**The density across crystals that contain manganese and the search for a target value**

The task is to find, among 15 crystals that contain manganese, a crystal whose density is 11.363 g/cm³ within 0.300 g/cm³. The calculations use PBEsol in VASP. They are done one candidate at a time. Each candidate's mean atomic mass is known in advance, as follows:

| candidate | structure | mean atomic mass (u) |
|---|---|---|
| MnCo6 | P-3m1 | 58 |
| Mn3Al5CdCu3 | P4mm | 50 |
| Mg3Mn2CdO6 | Cm | 33 |
| MnAgPtPb | P4/nmm | 141 |
| Ba2MnFeO6 | P4/mmm | 48 |
| MnSiN2 | Pna2_1 | 28 |
| MgMn6InC2 | Fm-3m | 49 |
| SrMnBi2 | I4/mmm | 140 |
| MnFeF4 | Cmmm | 31 |
| VMnNi6 | Pmm2 | 57 |
| TaMn2B6 | P6/mmm | 40 |
| Mn2Zn3Ni | P4/mmm | 61 |
| Mn3AuPd2 | Cmmm | 96 |
| LuMnRh2 | Heusler | 109 |
| MnPd5 | Cmmm | 98 |

We know something from earlier results. In crystals that contain manganese, the density is mostly higher when the mean atomic mass is higher. The search uses this.

We calculate Mn2Zn3Ni first. Its density is 8.180 g/cm³. We are below the target. We pick a crystal with a higher mean atomic mass. That is LuMnRh2, with 109 u, and it gives 11.593 g/cm³. This crystal is the one sought. The search took two runs.